The Debye temperature of 8 crystals that contain zinc is calculated one by one with MACE-MPA-0 (MACE 0.3.16) until one reaches 498.1 K within 10.0 K. Mean atomic mass of each candidate, already known:

```
candidate,mean atomic mass (u)
MnZn2CdO4 (Pm),45.26
MgZn4O5 (P6_3mc),36.58
Mg2Zn3CdO6 (Cm),37.76
La2ZnMo3O10 (I-4m2),49.44
ZnAl4CdO8 (F-43m),29.55
MgZnO2 (P4/mmm),30.42
Mg3ZnTeS3 (Amm2),45.26
ZnAg2SnO4 (C2/m),57.98
```

Guide for the search: in earlier results for crystals that contain zinc, Debye temperature mostly falls as mean atomic mass rises, a higher mean atomic mass going with a lower Debye temperature.

Start with MnZn2CdO4: 324.8 K.

This is too low, so the next candidate has a lower mean atomic mass: MgZnO2, with 30.42 u. It gives 638.7 K.

A line through the last two points gives mean atomic mass near 37.07 u. MgZn4O5, at 36.58 u, is nearest. Result 420.8 K.

Search closed without a match. From the results so far and the rule guiding the search, the wanted crystal should have a mean atomic mass between 30.42 u and 36.58 u. None of the untried candidates falls in that range. Closest result: MgZn4O5, at 420.8 K. Stopped after three runs.